Using PBEsol in Quantum ESPRESSO 7.5, I searched for the biaxial strain in the (110) plane at which the calculated band gap of BaHf2PbO6 (P4/mmm) equals 3.28 eV to within 0.01 eV. Calculations can be carried out only at the following settings: 0, +0.75, +1.5 and +2.25 %.

The initial calculation at 0 % resulted in 3.43 eV.

Starting from an extreme setting gave a value that was too high. With every remaining setting on one side, +1.5 % was tried next, and the result was 3.28 eV. The result agrees with the target within the tolerance, and the search was complete after two runs.